Mg3HgSe2S2 (P3m1): setting the mean nearest-neighbour distance by changing the biaxial strain in the (11-20) plane

For Mg3HgSe2S2 (P3m1), the biaxial strain in the (11-20) plane is changed until the mean nearest-neighbour distance is 2.509 Å, within 0.001 Å. All runs are done with TPSS in VASP. Only the values -3, -2, -1 and 0 % can be sampled in the calculations.

At 0 %, the first run gives 2.519 Å. The value is too high at this point. We moved to -2 %, since stretching a crystal usually moves its atoms apart. The new value is 2.501 Å. The last two runs, joined by a straight line, point to about -1.1 %. At -1 %, the nearest available setting, the result is 2.509 Å. The result is within the tolerance, so the search stops. In total we made three runs.